Locating a target elastic constant C13 within crystals that contain strontium

Among 12 crystals that contain strontium, a crystal with an elastic constant C13 of 127.5 GPa (tolerance 4.0 GPa) is sought. Each candidate is calculated separately with LDA in SIESTA.

Earlier calculations give the following values of volume per atom for the candidates.

| candidate | volume per atom (Å³) |
|---|---|
| SrTiO3 (I4/mcm) | 11.505 |
| SrSi2 (R-3m) | 23.021 |
| SrHfCu10 (P6/mmm) | 13.512 |
| SrAgO2 (P4/mmm) | 14.143 |
| SrMg2Bi2 (P-3m1) | 30.404 |
| SrAlS2F (P4/mmm) | 17.163 |
| BaSrNb2O6 (P4/mmm) | 12.973 |
| Sr2TiIrO6 (P4/mmm) | 11.650 |
| SrPbSe2 (R-3m) | 28.739 |
| BaSrH4 (P4/mmm) | 17.766 |
| Sr2TiNbO6 (P4/mmm) | 12.154 |
| BaSrW2O8 (I-4) | 14.864 |

The choice is guided by earlier results for crystals that contain strontium: in these, the elastic constant C13 is mostly lower where the volume per atom is larger.

The first candidate is BaSrW2O8. Its elastic constant C13 is 53.5 GPa.

The value is too low. Sr2TiIrO6, with its smaller volume per atom of 11.650 Å³, is calculated next and yields 129.6 GPa.

The value lies within the tolerance around the target of 127.5 GPa, so this crystal is the one sought.